Which of 11 crystals that contain molybdenum has a formation energy of -0.559 eV/atom, within 0.090 eV/atom? The formation energy is calculated for one candidate at a time, with PBEsol in VASP.

The table below lists the mean atomic mass of each candidate, which is already known.

| candidate | structure | mean atomic mass (u) |
|---|---|---|
| K3Mo2BrO7 | P6_3/mmc | 38.55 |
| CoMo2 | Fmmm | 83.61 |
| TiMo | CsCl type | 71.91 |
| HfNbRu2Mo4 | P4/mmm | 107.17 |
| ZrHfMo2O8 | Pmmm | 49.13 |
| TaWMoN3 | P-6m2 | 83.79 |
| RuMo3Si8 | Cmmm | 51.13 |
| TiVMoC2 | R3m | 43.76 |
| NbMo3N4 | Cmmm | 54.60 |
| CrMoO6 | Pmc2_1 | 30.49 |
| HfTa2Mo3C6 | Pm | 75.03 |

The choice here is guided by earlier results for crystals that contain molybdenum: a higher mean atomic mass mostly comes with a higher formation energy. The first candidate is CrMoO6, and its formation energy comes out as -1.780 eV/atom. Too low. A higher mean atomic mass should help, so NbMo3N4 (54.60 u) comes next and yields -0.513 eV/atom. That matches the target of -0.559 eV/atom, so this is the crystal that was sought.